# Finding a crystal with the wanted ionisation energy among films with (11-20) faces

Which of these 11 films with (11-20) faces reaches an ionisation energy of 6.89 eV, within 0.05 eV? We find out by running RPBE in GPAW on one candidate after another. The structures used here had already been relaxed with PBEsol. Earlier calculations give us the band gap of every candidate, listed below.

```
candidate            crystal structure                    film  band gap (eV)
SnGeSiC(11-20)                    P3m1                   3.7 Å          0.791
GaAlP2(11-20)                      R3m                   5.8 Å          0.504
AlGa2Sb2P(11-20)                  P3m1                   6.3 Å          0.157
LiTaO3(11-20)                      R3c                   7.7 Å          2.987
ZnHgS2(11-20)                     P3m1                   7.9 Å          1.699
SiC2(11-20)                      P-3m1                   4.4 Å          0.187
In2SbP(11-20)                     P3m1                   4.4 Å          1.706
Al2Ga4BiSbP4(11-20)                  –  8 Å, Bi at the surface          0.905
GaInSbP(11-20)                     R3m                   8.4 Å          0.939
ScAgS2(11-20)                      R3m                   7.4 Å          1.736
Al5Ga3In2N10(11-20)                  –  8 Å, In at the surface          1.425
```

Earlier results give a guide for films with (11-20) faces: when the band gap is larger, the ionisation energy is mostly higher as well.

1. Our first calculation, for AlGa2Sb2P(11-20), gives 4.88 eV.
2. That is too low, so next we take a crystal with a larger band gap: LiTaO3(11-20), whose band gap is 2.987 eV. It gives 6.86 eV.

This crystal meets the target, and we stop after two runs.